### Which of the oxygen-doped crystals that contain nitrogen reaches the wanted maximum gap near the Fermi level?

Which of 10 oxygen-doped crystals that contain nitrogen has a maximum gap near the Fermi level of 0.57 eV, within 0.06 eV? We calculate the maximum gap near the Fermi level one candidate at a time with PBE in the unnamed code. The table below lists the change in volume per atom of each candidate from earlier calculations.

```
candidate   crystal structure                     defect  change in volume (%)
GaN               zinc blende  O-doped, cell of 32 atoms                  1.42
Sc4In3N7                 C2/m  O-doped, cell of 28 atoms                  0.13
BaCa3Zn2N4               Amm2  O-doped, cell of 30 atoms                  0.01
Sr6GaN5              P6_3/mcm  O-doped, cell of 24 atoms                  0.15
YSc3InN5                  R3m  O-doped, cell of 40 atoms                 −0.24
ZnAl6SiN8                  Pm  O-doped, cell of 32 atoms                  1.16
HfGe5N8                    Pm  O-doped, cell of 28 atoms                  1.50
Y2ScInN4                I-4m2  O-doped, cell of 32 atoms                 −0.07
Si3Ge3N8                  P-6  O-doped, cell of 42 atoms                  1.40
YSc4InN6                   C2  O-doped, cell of 36 atoms                 −0.18
```

We choose candidates using a trend from earlier results for oxygen-doped crystals that contain nitrogen: where the change in volume per atom is larger, the maximum gap near the Fermi level is mostly larger.

We start with O-doped YSc4InN6, which gives 0.84 eV.

We need a lower result, so we take O-doped YSc3InN5, with a smaller change in volume per atom of −0.24 %. The calculation gives 0.56 eV.

That makes this crystal the one we want, and we stop here.